The aim is to find the strain along [001] under uniaxial stress at which the minimum direct gap of AlGa2In2As5 (Cm) reaches 0.71 eV, within 0.01 eV. This is determined by a series of GLLB-SC calculations in GPAW. The calculations were performed on structures that had been relaxed with r2SCAN beforehand. Calculations are available only at the following settings: 0, +0.5, +1 and +1.5 %.

The first run, at 0 %, gives 0.74 eV. The first run lay at the limit of the available settings, and its value is too high. Of the settings left, +1 % is taken next. The result is 0.67 eV. A straight line through the last two results reaches the target at about +0.43 %. The nearest available setting, +0.5 %, gives 0.71 eV. With this result inside the tolerance, the search is complete after three runs.